We wanted to find the share of N replaced by C at which Nb2N (P-31m) had a mean nearest-neighbour distance of 2.1518 Å, give or take 0.0010 Å. For that we ran PBEsol in VASP. Only the settings 0, 33.3, 66.7 and 100 % are admissible for the calculations.

We started at 100 % and got 2.1703 Å. That first run, at the outermost setting, gave a value that was too high. Nothing lay past it, so we went the other way to 66.7 %, and the result was 2.1558 Å. That step went the right way but not far enough, so we went further, to 33.3 %. It gave 2.1515 Å. That landed within the tolerance, which ended the search. Interpolating between the runs, we found that exactly 2.1518 Å would have been reached at about 35.6 %.